## Screening crystals of space group Imm2 by shear modulus

Among 13 crystals of space group Imm2, we look for one with a shear modulus of 36 GPa, to within 6 GPa. Each candidate is calculated in turn with PET-OMAD-S, using UPET.

From earlier calculations we already know the mean nearest-neighbour distance of every candidate. They are collected here.

| candidate | mean nearest-neighbour distance (Å) |
|---|---|
| In2B3As5 | 2.21 |
| ZrHf2Ti2N5 | 2.17 |
| SiPb2 | 2.73 |
| Al2GaSb2N | 2.18 |
| NbAg3Se4 | 2.50 |
| TiRuMo2C2 | 2.03 |
| GaB2N3 | 1.62 |
| Hf2TaNbC4 | 2.24 |
| AlB4Sb3As2 | 2.18 |
| GaIn4Sb4P | 2.66 |
| Ga3SbAsP | 2.45 |
| YSc2In3N6 | 2.26 |
| GaIn2Sb3 | 2.71 |

In earlier results for crystals of space group Imm2, the mean nearest-neighbour distance and the shear modulus mostly move in opposite directions: a larger mean nearest-neighbour distance tends to come with a lower shear modulus. This informs which candidate we take.

Our first choice is ZrHf2Ti2N5. The result is 142 GPa. Too high. The next candidate, GaIn4Sb4P, has a larger mean nearest-neighbour distance of 2.66 Å and gives 20 GPa. A straight line through the last two results puts the target at a mean nearest-neighbour distance of about 2.60 Å. Of the remaining candidates, NbAg3Se4 comes nearest (2.50 Å), and it gives 9 GPa. With NbAg3Se4, the value went the wrong way despite the rule of thumb. Evidently the mean nearest-neighbour distance is not the only factor, and the search goes on. We are below the target, so we move to a smaller mean nearest-neighbour distance and take Ga3SbAsP (2.45 Å). The result is 35 GPa. With this crystal the target of 36 GPa is met, and the search ends after four runs.